The question is at which pressure the lattice parameter c of WS2 (R3m) comes to 17.8183 Å, within 0.0200 Å. The runs use LDA in VASP. Only the settings 0, 0.5, 1 and 1.5 GPa can be computed.

Run 1 is at 0 GPa. It gives 18.1683 Å. The value is too high. We know that pressure usually shortens the lattice parameters. So we move to 1 GPa. The result is 17.8678 Å.

The step helped, but more is needed. At 1.5 GPa, the run gives 17.7498 Å. Between 1 GPa and 1.5 GPa there is no further setting. The target 17.8183 Å lies between their results. Neither is within the tolerance. We report 1 GPa as the closest, with 17.8678 Å. A straight line through the two results gives about 1.21 GPa.

The runs are collected in the table below. The order is that of execution.

```
pressure (GPa)	c (Å)
0	18.1683
1	17.8678
1.5	17.7498
```